At which pressure does the volume per atom of MnFe2Ni9 (Cmmm) reach 11.090 Å³, within 0.020 Å³? Calculations with MEAM in LAMMPS 22 Jul 2025 can answer this. Runs were possible at a fixed set of settings only. These were 0, 3, 6 and 9 GPa.

The search begins at 0 GPa, with a result of 11.257 Å³.

The current value is too high. Here the physics helps, since pressure lowers the volume per atom. The next setting is therefore 3 GPa. It gives 11.080 Å³. That is within the tolerance, and the search ends.